### Target band gap of NaBiS2 (R-3m): scan in thickness of a film with (11-20) faces

Target: band gap of NaBiS2 (R-3m) equal to 1.92 eV (tolerance 0.04 eV). Varied: thickness of a film with (11-20) faces. Method: r2SCAN, the unnamed code. No runs are provided outside the set 4.1, 8.1, 12.2 and 16.3 Å.

Starting value: 2.65 eV at 4.1 Å.

After the first run, at a boundary setting, the value exceeded the target. The search continues on the one remaining side with 8.1 Å, which yields 2.18 eV.

The change was in the right direction but short of the target. At 12.2 Å, the result is 2.03 eV.

The previous step was too small. Going further, to 16.3 Å, gives 1.92 eV.

The result matches 1.92 eV within the tolerance. The search ends after four runs.